Selection of crystals of space group P3 by maximum zone-centre phonon frequency without LO shift

The question considered here is which of 9 crystals of space group P3 has a maximum zone-centre phonon frequency without LO shift of 750.7 cm⁻¹, within 20.0 cm⁻¹. The maximum zone-centre phonon frequency without LO shift is calculated for one candidate at a time with SevenNet-0 in SevenNet 0.13.0.

Listed below is the mean nearest-neighbour distance of each candidate, as found in earlier calculations.

| candidate | mean nearest-neighbour distance (Å) |
|---|---|
| TiSi2SnO8 | 1.7129 |
| HfSiGe2O8 | 1.7113 |
| Na2PIO8 | 1.7640 |
| WSiGe2O8 | 1.7327 |
| TiTa3Cr2C6 | 2.0352 |
| Si3SnO8 | 1.6484 |
| Ta3Cr2WC6 | 2.0222 |
| Ta2NbN3 | 2.1042 |
| Ta3NbCr2C6 | 2.0497 |

Within crystals of space group P3, earlier calculations show that a lower maximum zone-centre phonon frequency without LO shift mostly accompanies a larger mean nearest-neighbour distance. Candidates are chosen with this in mind.

Ta2NbN3 is calculated first and gives 614.8 cm⁻¹.

The value lies below the target. The search therefore turns to Ta3Cr2WC6, whose mean nearest-neighbour distance of 2.0222 Å is smaller, and obtains 755.5 cm⁻¹.

This crystal is the one sought, and the search concludes after two runs.